Target: a maximum zone-centre phonon frequency without LO shift of 198.58 cm⁻¹, within 20.00 cm⁻¹. The candidates are 15 crystals that contain nickel. Their maximum zone-centre phonon frequency without LO shift is calculated one by one with PET-OMat-S in UPET 0.3.1.

Earlier calculations give the mean nearest-neighbour distance of each candidate. The table lists them.

\begin{tabular}{lrr}
\hline
candidate & structure & mean nearest-neighbour distance (Å) \\
\hline
CoNi2RuGe4 & Pm & 2.39 \\
Al2NiO4 & spinel & 1.94 \\
Fe3NiP2 & Pmn2\_1 & 2.20 \\
Ti2AlNi2P & R3m & 2.39 \\
NiMoSi & half-Heusler & 2.42 \\
Sr2NiOsO6 & P4/mmm & 2.11 \\
CoNi2Cu4Pt & P4mm & 2.47 \\
NiCu2Ag & I4/mmm & 2.62 \\
TiNi4Mo & C2/m & 2.55 \\
NiHg4 & Im-3m & 2.68 \\
MnNi2 & I4/mmm & 2.50 \\
Hf2CoNiSi2 & R3m & 2.49 \\
Ti2NiRuSi2 & R-3m & 2.44 \\
NiPtGe & P3m1 & 2.43 \\
InNi3AgBi & P-6m2 & 2.65 \\
\hline
\end{tabular}

Earlier results cover crystals that contain nickel. In them, a lower maximum zone-centre phonon frequency without LO shift usually accompanies a larger mean nearest-neighbour distance. That trend guides which candidate comes next.

1. The search starts with Hf2CoNiSi2. The result is 294.50 cm⁻¹.
2. That is too high. The next candidate has a larger mean nearest-neighbour distance. It is NiCu2Ag, with a mean nearest-neighbour distance of 2.62 Å. It gives 234.35 cm⁻¹.
3. The result is above the target. So a crystal with a larger mean nearest-neighbour distance comes next: InNi3AgBi, at 2.65 Å. It yields 213.43 cm⁻¹.

It matches the target of 198.58 cm⁻¹. The search stops after three runs.